Which of 11 crystals of space group P-6m2 reaches a density of 4.17 g/cm³, within 0.50 g/cm³? LDA calculations in VASP test one candidate at a time.

The mean atomic mass of each candidate is already known:

| candidate | mean atomic mass (u) |
|---|---|
| BaAlGe | 79.0 |
| Zn3Ag | 76.0 |
| Hf2N | 123.7 |
| InAu3 | 176.4 |
| In2Bi | 146.2 |
| RbCdCO3F | 39.6 |
| SrMg3 | 40.1 |
| Li5Mg | 9.8 |
| SrBr2 | 82.5 |
| Ti3Al | 42.6 |
| LuMnIn | 114.9 |

Among crystals of space group P-6m2, those whose mean atomic mass is higher have mostly shown a higher density in earlier results. The search uses this as a guide. Starting with Li5Mg, the calculated density is 0.85 g/cm³. To go up, the next choice is Ti3Al, whose mean atomic mass of 42.6 u is higher. It gives 4.42 g/cm³. With this result the search has found its crystal, after two runs.